Searching among crystals that contain aluminium for a given formation energy

In this exercise we look among 9 crystals that contain aluminium for one with a formation energy of -1.795 eV/atom, within 0.060 eV/atom. The formation energy is calculated for one candidate at a time with LDA in CP2K.

From earlier calculations we know the volume per atom of each candidate, and these values are collected in the table that follows.

\begin{tabular}{lrr}
\hline
candidate & structure & volume per atom (Å³) \\
\hline
Al4CoNi3Si4 & Cm & 13.3 \\
Y6AlGaCd2S14 & P3 & 19.8 \\
ScAlN2 & P-6m2 & 11.3 \\
AlGaInP3 & Cm & 21.4 \\
AlB5N6 & Amm2 & 9.6 \\
Al6Sb3As2P & Pm & 24.8 \\
Sc6AlInN8 & C2/m & 10.8 \\
ScAlIn2N4 & P3m1 & 13.6 \\
AlB2AsP2 & I-4m2 & 14.6 \\
\hline
\end{tabular}

Among crystals that contain aluminium, earlier results show that the formation energy is mostly higher when the volume per atom is larger, which gives us a sensible order in which to test the candidates.

The first candidate is Sc6AlInN8, and the calculation gives -1.949 eV/atom. That falls short of the target, so we move to ScAlN2, which has a larger volume per atom of 11.3 Å³. The calculation gives -1.819 eV/atom. This matches the target of -1.795 eV/atom, so the search stops after two runs.